# Adjusting pressure to set the lattice parameter a of ZnCd2PbSe4 (P3m1)

The question is at which pressure the lattice parameter a of ZnCd2PbSe4 (P3m1) equals 4.112 Å, to within 0.010 Å. It is answered by PET-OMAD-S calculations carried out in UPET. Runs are available only at the following settings: 0, 1.5, 3, 4.5 and 6 GPa.

First run: setting 1.5 GPa, result 4.163 Å. The current result is too high. It is known that pressure usually shortens the lattice parameters. Accordingly, 4.5 GPa is chosen next. Result: 4.068 Å. A straight line through the last two runs reaches the target at about 3.1 GPa. The nearest available setting is 3 GPa, which gives 4.114 Å. The search is terminated: the tolerance is satisfied after three runs.